**Adjustment of pressure to reach a specified change in volume per atom for TaNbS5 (Imma)**

For TaNbS5 (Imma), the pressure yielding a change in volume per atom of -1.06 % to within 0.10 % is sought. PBE calculations with CP2K 2026.2 are used for this purpose. The search was confined to the discrete settings 0.5, 1, 1.5 and 2 GPa.

The first run, at 0.5 GPa, gives -0.66 %. The value from the first run at an extreme setting was found to be too high, which left settings on one side only. 1 GPa was taken next and gave -1.30 %. No setting meets the tolerance. The neighbouring settings 0.5 GPa and 1 GPa give results either side of the target of -1.06 %, but neither lies close enough. The nearer is 1 GPa, with -1.30 %, and a straight line between the two results reaches -1.06 % at about 0.81 GPa.